This section searches 10 crystals of two elements for a band gap of 2.806 eV within 0.100 eV, calculating one candidate after another with G0W0@PBEsol in VASP. Before the calculations reported here, each structure was relaxed using PBE+D3(BJ).

The mean atomic mass of each candidate, known beforehand, is given in the table.

\begin{tabular}{lr}
\hline
candidate & mean atomic mass (u) \\
\hline
NbF5 (I4/m) & 31.32 \\
CdI2 (P6\_3mc) & 122.07 \\
Bi2Se3 (R-3m) & 130.97 \\
SiS2 (P4\_2/nmc) & 30.74 \\
SiS2 (Ibam) & 30.74 \\
BiF5 (I4/m) & 50.66 \\
CuBr (wurtzite) & 71.72 \\
MoS2 (R3m) & 53.36 \\
InS (P-6m2) & 73.44 \\
SbI3 (R-3) & 125.62 \\
\hline
\end{tabular}

Earlier results for crystals of two elements show that those with a higher mean atomic mass mostly have a smaller band gap. This guides the choice of the next candidate. Run 1: CdI2, 3.280 eV. The value is above the target, which calls for a higher mean atomic mass. Bi2Se3, at 130.97 u, gives 0.407 eV. A straight line through the last two results puts the target at a mean atomic mass of about 123.54 u. Of the crystals left, SbI3 comes nearest, with 125.62 u, and gives 2.713 eV. The tolerance is met, and this crystal is the one looked for. The search took three runs.